I sought the strain along [11-20] under uniaxial stress at which the density of Si4SnC5 (P3m1) comes to 4.216 g/cm³ with a tolerance of 0.008 g/cm³, running PBEsol calculations in VASP 6.6.1 at several settings. The available data are limited to the settings 0, +1.5, +3 and +4.5 %.

At 0 %, the starting point, the result is 4.238 g/cm³. The value so far is too high. Since stretching a crystal usually lowers its density, I move to +3 %, which gives 4.156 g/cm³.

The straight line through the previous two results meets the target near +0.8 %. I chose +1.5 % as the closest setting and obtained 4.196 g/cm³. No setting meets the tolerance. The target of 4.216 g/cm³ lies between the results for 0 % and +1.5 %, two neighbouring settings, but neither comes close enough. The nearer of the two is +1.5 %, with 4.196 g/cm³, and a straight line between the two results reaches the target at about +0.8 %.